Tuning the density of Si3GeSn (R3m) through the biaxial strain in the (0001) plane

I looked for the biaxial strain in the (0001) plane at which Si3GeSn (R3m) has a density of 3.90 g/cm³, within 0.01 g/cm³. The runs used MACE-MPA-0 in MACE 0.3.16. Keep in mind that the settings are limited to -1, 0, +1 and +2 %.

The first run, at +1 %, gave 3.80 g/cm³. The value so far is too low. We know that stretching a crystal usually lowers its density. So I tried 0 % next. It gives 3.85 g/cm³. A straight line through the last two runs reaches the target at about -1.0 %. The nearest available setting is -1 %. It gave 3.90 g/cm³. This lies within the tolerance of the target. The search took three runs.